The task: find, among 12 sheets that contain sulfur, one with an electron affinity of 5.06 eV, to within 0.09 eV. Each candidate is calculated separately with LDA in SIESTA. We already know the band gap of every candidate from earlier calculations. Here they are.

| candidate | form | band gap (eV) |
|---|---|---|
| PtS2 | 2 layers | 0.6 |
| TaWS4 | single layer | 0.0 |
| Ga2SeS | single layer | 2.4 |
| In2S3 | single layer | 0.9 |
| Hf2SnS6 | single layer | 0.9 |
| SiS2 | 2 layers | 1.3 |
| Ge2SeS | single layer | 1.1 |
| GaIn2Se2S | single layer | 1.9 |
| Tl2S | single layer | 1.2 |
| Sc2Pb2S5 | single layer | 0.4 |
| Hf2TiS6 | single layer | 0.4 |
| Mo2SeS3 | 2 layers | 1.2 |

For sheets that contain sulfur, a larger band gap mostly means a smaller electron affinity. We use this to choose the next candidate.

The search begins with GaIn2Se2S, which gives 4.27 eV.

Since the result is too low, we choose a crystal with a smaller band gap. This is SiS2, at 1.3 eV. Its result is 5.08 eV.

This crystal meets the target of 5.06 eV. The search ends after two runs.